## Matching a wanted formation energy within crystals that contain lutetium

The 13 crystals that contain lutetium are searched for a formation energy of -2.0991 eV/atom, within 0.1000 eV/atom, by calculating one candidate at a time with PBEsol in VASP 6.6.1. Earlier calculations give the following values of mean nearest-neighbour distance for the candidates:

```
candidate           mean nearest-neighbour distance (Å)
LuCo3Ag2 (P6/mmm)                                2.5704
Lu3InN4 (I4/mmm)                                 2.3337
LuScAlInO6 (R3)                                  1.9962
Lu2MoN2O2 (P-6m2)                                2.1330
KLuSn2O6 (P4/mmm)                                2.1605
LuScP2O8 (I-4m2)                                 1.6569
Lu2YScO6 (R3)                                    2.1419
LuYTl6 (P4/mmm)                                  3.2835
CeLuO3 (P3m1)                                    2.2453
Lu3PdPt2Bi3 (Imm2)                               2.8283
LuYAu2Bi4 (P4mm)                                 3.0799
LuY (R-3m)                                       3.4441
Lu4Ag2AuRu (R-3m)                                2.8869
```

In earlier results for crystals that contain lutetium, the formation energy is mostly higher where the mean nearest-neighbour distance is larger. Candidates are chosen accordingly.

The search starts with LuScAlInO6, whose formation energy comes out as -2.9428 eV/atom. This is too low, so a crystal with a larger mean nearest-neighbour distance comes next: Lu3InN4, with 2.3337 Å. It gives -1.4071 eV/atom. The last two results, joined by a straight line, reach the target at a mean nearest-neighbour distance of about 2.1816 Å. Of the remaining crystals, KLuSn2O6 with 2.1605 Å is closest. It gives -2.0987 eV/atom. The value falls inside the tolerance, so the search stops with this crystal.